Which biaxial strain in the (0001) plane brings the band gap of K3Nb3B2O12 (P31m) to 2.423 eV? We accept results within 0.020 eV. Each run is done with VASP at the r2SCAN level. The geometries come from an earlier relaxation with PBEsol. Runs are only possible at 0, +0.8, +1.6 and +2.4 %.

The search begins at 0 %, with a result of 2.777 eV. The opening run used one end of the settings. Its value is above what we want. Only the settings on one side can help now. With +0.8 %, the result is 2.620 eV.

The last two runs suggest, by a straight line, a setting of about +1.80 %. The closest we can use is +1.6 %. It gives 2.437 eV. That is within the tolerance of the target. The search ends here.

Below is a record of each run. The first row is the first run made.

| strain (%) | band gap (eV) |
|---|---|
| 0 | 2.777 |
| 0.8 | 2.620 |
| 1.6 | 2.437 |